The question is which biaxial strain in the (001) plane gives Y3Ge6N11 (P4bm) a minimum direct gap of 2.737 eV, within 0.009 eV. It was answered by calculations with PBEsol in VASP 6.6.1. Calculations are available only at the following settings: 0, +0.5, +1 and +1.5 %.

At 0 %, the starting point, the result is 2.846 eV.

The first run sat at one end of the available settings and its value came out too high. That leaves only the settings on one side, so the next run uses +0.5 %, which gives 2.796 eV.

From the last two runs, a linear estimate places the target at about +1.09 %. At +1 %, the closest available setting, the result is 2.731 eV.

This is within the tolerance of the target, so the search stops here after three runs.